This search targets a band gap of 1.041 eV, within 0.006 eV, for BaAlSiH (P3m1). The variable is the biaxial strain in the (10-10) plane, and HSE06@PBE calculations in GPAW 26.7.0 supply each value. All calculations start from structures that PBEsol had already relaxed. Runs are available at 0, +1, +2 and +3 % and at no other settings.

The search starts at +1 %, where the result is 1.121 eV. We need a second point to find the direction, as the result is too high. At 0 %, the calculation yields 1.166 eV.

A linear estimate places the target at about +2.8 %. Taking the nearest available setting, +3 %, we obtain 1.042 eV. The value now falls within the tolerance, which ends the search after three runs.